### The band gap across crystals that contain cadmium: finding a match

Which of 14 crystals that contain cadmium has a band gap of 2.40 eV, give or take 0.10 eV? To answer this, we calculate the band gap of one candidate after another, using HSE06@PBE in GPAW. The crystal structures used here had been relaxed beforehand with PBEsol. Below you find the mean atomic mass of each candidate, taken as known before the search starts.

| candidate | structure | mean atomic mass (u) |
|---|---|---|
| MgZn2CdSn2O8 | C2/m | 45.21 |
| Cd6Te2SeS3 | Pmm2 | 92.07 |
| Ga4CdSnO8 | F-43m | 45.57 |
| Cd4Pb2SeS5 | P3m1 | 91.94 |
| Cd2SiSnO6 | R3 | 46.76 |
| MgCdSe2 | R3m | 73.66 |
| ZnCd3Te2S2 | Cmm2 | 90.24 |
| ZnCdC2O6 | R-3 | 29.78 |
| Mg6Zn4CdHgO12 | P1 | 38.01 |
| MgZn4CdO6 | C2 | 41.19 |
| Mg5CdO6 | C2/m | 27.49 |
| MgZnCd4O6 | Cm | 52.94 |
| MgCd2HgSe4 | Cm | 95.70 |
| MgCd3S4 | P2_1/m | 61.22 |

For crystals that contain cadmium, earlier results suggest that a higher mean atomic mass mostly goes with a smaller band gap. This trend helps us decide which candidate to try next.

The calculation for Ga4CdSnO8, our first candidate, yields 1.35 eV. Too low. A crystal with a lower mean atomic mass should bring us closer, so we try ZnCdC2O6 with 29.78 u, which gives 5.27 eV. A straight line through the last two results puts the target at a mean atomic mass of about 41.34 u. Nearest remaining: MgZn4CdO6 (41.19 u), which gives 2.44 eV. This crystal is therefore the one we were looking for, and the search ends here.